I am searching 13 crystals that contain nickel for an elastic constant C44 of 45.91 GPa, within 2.00 GPa, calculating one candidate at a time with rigid-ion Morse in LAMMPS. Earlier calculations give the following volumes per atom for the candidates:

| candidate | structure | volume per atom (Å³) |
|---|---|---|
| CoNi5O6 | P-3m1 | 9.249 |
| Mn2NiO3 | P-3m1 | 10.312 |
| Ti2ZnNiO6 | R3 | 10.376 |
| Zn2Ni3O5 | R-3m | 9.137 |
| MgTi2NiO6 | R3 | 10.479 |
| MgNi2O3 | P-3m1 | 9.301 |
| MgCr4NiO8 | F-43m | 10.525 |
| TiNi2SnO6 | R3 | 10.814 |
| Ti2CoNiO6 | R3 | 10.494 |
| Zn5NiO6 | P3m1 | 11.663 |
| NiSnO3 | R3c | 11.069 |
| ZrTiNi2O6 | R3 | 11.046 |
| Zr2CoNiO6 | R3 | 11.871 |

Earlier results for crystals that contain nickel show that those with a larger volume per atom mostly have a lower elastic constant C44. I use this to choose the next candidate. Candidate 1 is Zn2Ni3O5. Result: 112.40 GPa. Above target. Next candidate: NiSnO3, volume per atom 11.069 Å³, which is larger. It gives 105.32 GPa. That is too high, so next is a crystal with a larger volume per atom: Zr2CoNiO6, at 11.871 Å³. It gives 47.28 GPa. That matches 45.91 GPa within tolerance, so I have my crystal.